The bulk modulus of Fe2GeSn (P-6m2) as a function of share of Ge replaced by Si

To determine the share of Ge replaced by Si that gives Fe2GeSn (P-6m2) a bulk modulus of 132.42 GPa (within 2.00 GPa), I performed calculations with PET-OMat-S in UPET. Calculations are available only at the following settings: 0, 33.3, 66.7 and 100 %.

At 0 %, the starting point, the result is 98.17 GPa.

I began at one end of the range of settings, and the result there was too low. All remaining candidates lie on the opposite side, so the second run uses 33.3 %. It gives 106.37 GPa.

Since the last change brought the value closer but not close enough, I went further, to 66.7 %, where the result is 115.02 GPa.

The direction was right, the distance too small. Going on to 100 %, I find 131.54 GPa.

This lies within the tolerance of the target, so I end the search here, after four runs.